## Searching point defects in crystals that contain antimony for a target defect formation energy

The question here is which of the 11 point defects in crystals that contain antimony comes to a defect formation energy of 2.235 eV, to within 0.100 eV. Calculations are done one candidate at a time, with PBE+D3(BJ) in VASP. Earlier calculations give the following values of maximum shift of a host atom for the candidates:

\begin{tabular}{lrrr}
\hline
candidate & crystal structure & defect & max. shift of a host atom (Å) \\
\hline
BiSb3Te5Se & R3m & Te vacancy (site 1 of 5), cell of 29 atoms & 0.16 \\
ScSb3Te6 & R3m & Te vacancy (site 3 of 6), cell of 29 atoms & 0.32 \\
BiSb3Te4Se2 & R3m & Se-on-Sb antisite (site 3 of 3), cell of 30 atoms & 0.19 \\
Sb2TeSeS & R3m & S-on-Sb antisite (6-fold site), cell of 35 atoms & 0.22 \\
Sb2Te2O & C2/m & O vacancy, cell of 29 atoms & 0.17 \\
Bi3SbTe6 & R3m & Bi vacancy (site 3 of 3), cell of 29 atoms & 0.21 \\
BiSb3Te3Se3 & R3m & Se vacancy (site 3 of 3), cell of 29 atoms & 0.54 \\
BiSb3Te5S & Cm & Te vacancy (site 1 of 5), cell of 29 atoms & 0.42 \\
Sb2Se3 & R-3m & Se interstitial, cell of 36 atoms & 1.17 \\
Sb2TeSe2 & R-3m & Te-on-Se antisite, cell of 35 atoms & 0.06 \\
Bi3Sb3Te8Se & Cm & Sb-on-Bi antisite (site 2 of 3), cell of 30 atoms & 0.07 \\
\hline
\end{tabular}

Earlier work on point defects in crystals that contain antimony suggests that their maximum shifts of a host atom and defect formation energies mostly rise together, a larger maximum shift of a host atom going with a higher defect formation energy. That guided the selection here.

The first candidate is the Te vacancy in BiSb3Te5Se, with a defect formation energy of 1.548 eV.

As the result falls short of the target, the next candidate has a larger maximum shift of a host atom. The Te vacancy in BiSb3Te5S (0.42 Å) yields 1.618 eV.

To bring the value up, a candidate with a larger maximum shift of a host atom is needed. The Se vacancy in BiSb3Te3Se3, whose maximum shift of a host atom is 0.54 Å, gives 1.916 eV.

The value is below the target, so the Se interstitial in Sb2Se3 is chosen for its larger maximum shift of a host atom of 1.17 Å. Its result is 2.204 eV.

At 2.204 eV, the Se interstitial in Sb2Se3 is close enough to 2.235 eV, which concludes the search after four runs.